The biaxial strain in the (001) plane at which the mean nearest-neighbour distance of TaAs (I4_1md) reaches 2.5834 Å, within 0.0010 Å, is determined from SevenNet-0+D3(BJ) calculations performed with SevenNet 0.13.0. No settings other than -2.25, -1.5, -0.75 and 0 % were available for the calculations.

At 0 %, a value of 2.5984 Å is obtained. The value obtained so far was too high. Since stretching a crystal usually moves its atoms apart, the search was moved to -1.5 %, where 2.5839 Å was obtained. The target of 2.5834 Å is thus met within the tolerance, and no further runs were required.